# Screening crystals that contain arsenic for a target minimum direct gap

The question is which of 11 crystals that contain arsenic has a minimum direct gap of 1.775 eV, within 0.050 eV. The minimum direct gap is calculated with LAK in VASP 6.6.1, one candidate after the other. Before these calculations, all structures had been relaxed with PBE. Known mean atomic mass of each candidate:

| candidate | structure | mean atomic mass (u) |
|---|---|---|
| AlIn3As4 | P-43m | 83.89 |
| AlGaIn4As6 | C222 | 83.79 |
| CaIn2AsP | P6_3mc | 75.12 |
| Sn3As4 | I-43d | 93.69 |
| Al2Ga3As5 | I-4m2 | 63.77 |
| Al5Ga2As5P2 | R3m | 50.78 |
| CaGa2As2 | R-3m | 65.87 |
| Sr4As2O | I4/mmm | 73.76 |
| B2SbAs | R3m | 54.58 |
| GaInAs2 | Pmc2_1 | 83.60 |
| BiSbAs2O10 | P-1 | 45.76 |

Among crystals that contain arsenic, a higher mean atomic mass mostly goes with a smaller minimum direct gap. Earlier results show this, and the search uses it.

1. First we calculate AlGaIn4As6. The minimum direct gap is 0.720 eV.
2. Too low. We pick a candidate with a lower mean atomic mass, B2SbAs (54.58 u). The result is 1.798 eV.

This is the crystal the search looked for.